For Si3N4 (P6_3/m) I look for the strain along [11-20] under uniaxial stress that brings the mean nearest-neighbour distance to 1.7397 Å, give or take 0.0004 Å, using MACE-MPA-0 in MACE 0.3.16. The settings available to me are -2.25, -1.5, -0.75 and 0 %, and no others.

Run 1, at 0 %, gives 1.7422 Å. Stretching a crystal usually moves its atoms apart. With the current value too high, that points me to −0.75 %, and the run there gives 1.7396 Å. The result matches the target of 1.7397 Å closely enough, so I end the search.